The question here is which of 9 point defects in crystals that contain silicon has a substitution energy of 1.6 eV, within 0.2 eV. The substitution energy is calculated for one candidate at a time with PBEsol in VASP 6.6.1. Listed in the following table is the distance to the site's neighbours of each candidate, as obtained in earlier calculations.

| candidate | crystal structure | defect | mean distance to neighbours (Å) |
|---|---|---|---|
| CoNi3Si2 | Pmc2_1 | Ge-doped, cell of 24 atoms | 2.4281 |
| Si3N4 | I-43d | C-doped, cell of 28 atoms | 1.8226 |
| ZrTi3Si8 | Cm | Nb-doped, cell of 24 atoms | 2.6832 |
| SiGeSnN4 | Pm | In-doped, cell of 28 atoms | 2.1028 |
| LuNbSi2O8 | I-4m2 | Ga-doped, cell of 36 atoms | 1.8082 |
| NiSi2 | fluorite | Mg-doped, cell of 48 atoms | 2.5315 |
| YRh2Si2 | I4/mmm | Pt-doped, cell of 25 atoms | 2.4289 |
| NbSiC2 | P3m1 | P-doped, cell of 36 atoms | 2.2329 |
| SiGe3Sn2N8 | Pm | Sb-doped, cell of 28 atoms | 2.0591 |

Among point defects in crystals that contain silicon, a larger distance to the site's neighbours has mostly gone with a lower substitution energy in earlier results, and the choice of candidates follows this.

1. For C-doped Si3N4, the first candidate, the substitution energy comes out as 3.4 eV.
2. With the value too high, Sb-doped SiGe3Sn2N8 follows, having a larger distance to the site's neighbours of 2.0591 Å. It gives 1.9 eV.
3. Drawing a straight line through the last two results places the target near a distance to the site's neighbours of 2.1064 Å. The closest remaining candidate is In-doped SiGeSnN4, with 2.1028 Å, which yields 1.5 eV.

In-doped SiGeSnN4 meets the target with 1.5 eV, after three runs.